Goal of this search: a lattice parameter b of 3.8666 Å for TaNbO5 (Pm), with a tolerance of 0.0008 Å. The setting varied is share of O replaced by N. Calculations use PBEsol in Quantum ESPRESSO. For this search, the available settings are 0, 5, 10 and 20 %. Values in between cannot be calculated.

First try: 20 %. This gives 3.8713 Å. Because the first run sat at the end of the range and came out too high, only one side can be searched. 5 % is tried next. It yields 3.8607 Å. Next comes a linear estimate. The last two runs point to about 13.3 %. At 10 %, the closest setting, the result is 3.8669 Å. The result matches 3.8666 Å within the tolerance. We stop here.